The mean nearest-neighbour distance of IrWO6 (P4/mmm) is to be brought to 1.891 Å, within 0.001 Å, by choosing the biaxial strain in the (100) plane. Calculations use PBE in GPAW. Only the settings -1, -0.5, 0, +0.5 and +1 % are available for calculation.

The search starts at 0 %, which gives 1.895 Å.

The search has so far given a value that is too high. We used the fact that stretching a crystal usually moves its atoms apart to choose the next setting. That setting is −1 %. The result is 1.885 Å.

A linear estimate gives about −0.40 %. The nearest setting that can be used is −0.5 %. It gives 1.890 Å.

The deviation from 1.891 Å is within the tolerance. In total, the search took three runs.